The target is a density of 7.22 g/cm³ (within 0.03 g/cm³) for Ta3VO10 (Pm). Calculations with r2SCAN in VASP 6.6.1 locate the required pressure. The accessible settings are limited to 0, 5, 10, 15 and 20 GPa.

At 0 GPa, the initial calculation yields 6.67 g/cm³. Because pressure raises the density, a result that is too low points to 5 GPa as the next setting. This run gives 6.83 g/cm³.

Linear estimation from the last two points suggests about 17.2 GPa, so 15 GPa is run next, yielding 7.11 g/cm³. A straight line through the last two runs reaches the target near 18.9 GPa. The nearest available setting, 20 GPa, gives 7.24 g/cm³. This value is within the tolerance, and the search stops here after four runs.